This section locates the pressure at which the calculated band gap of MoSeS (P-6m2) equals 0.537 eV, within 0.006 eV. All runs use LDA in CP2K 2026.2. Runs can be carried out only at 0, 1, 2 and 3 GPa, with no intermediate settings.

A first calculation at 0 GPa returns 0.654 eV.

The opening run at the edge of the range produced a value that is too high. With one side excluded, the search continues at 1 GPa, which yields 0.646 eV.

Right direction, insufficient step: we continue to 2 GPa and obtain 0.587 eV.

From a straight line through the last two runs, the target lies near 2.8 GPa. Running at the nearest setting, 3 GPa, yields 0.533 eV.

The result is close enough to the target of 0.537 eV, so no further runs are needed.

For reference, each run is listed below in order of execution.

| pressure (GPa) | band gap (eV) |
|---|---|
| 0 | 0.654 |
| 1 | 0.646 |
| 2 | 0.587 |
| 3 | 0.533 |